The aim is to find the biaxial strain in the (010) plane at which Al8Cu3Ru (C222) has a density of 4.67 g/cm³ within 0.01 g/cm³, using r2SCAN calculations in VASP 6.6.1. Runs are available only at 0, +1.2, +2.4 and +3.6 %.

We begin at 0 % and obtain 4.77 g/cm³. The result so far is too high. Since stretching a crystal usually lowers its density, the next run uses +2.4 %, which gives 4.67 g/cm³. The search is complete after two runs, since this value is within the tolerance.